Which of 11 crystals that contain germanium reaches a formation energy of -0.206 eV/atom, within 0.030 eV/atom? We compute candidates one by one using PBE in GPAW.

Earlier calculations supply the volume per atom of the candidates. They appear in the following table.

| candidate | volume per atom (Å³) |
|---|---|
| GaGeSnSb3Te8 (Pm) | 30.7 |
| TaCoSi2Ge2 (R3m) | 15.8 |
| GeSb2Se4 (I-4m2) | 26.6 |
| HfTiGe2 (Amm2) | 17.7 |
| WMoSi2Ge2 (Cm) | 14.5 |
| TiTaSiGe (Pmmm) | 16.0 |
| GeSb (CsCl type) | 23.0 |
| Pd5GePb (R3m) | 17.8 |
| TaGeSnC (Pmm2) | 20.0 |
| In3Ge2 (C2/m) | 24.2 |
| YCu2SiGe (I4mm) | 16.5 |

The choice follows a trend from earlier results: in crystals that contain germanium, the volume per atom and formation energy mostly rise together, so a larger volume per atom points to a higher formation energy.

1. TaGeSnC goes first, with a formation energy of 0.550 eV/atom.
2. The result lies above the target. Next is WMoSi2Ge2, whose volume per atom is smaller (14.5 Å³), and it yields -0.202 eV/atom.

The result meets the target of -0.206 eV/atom, so this crystal is the answer.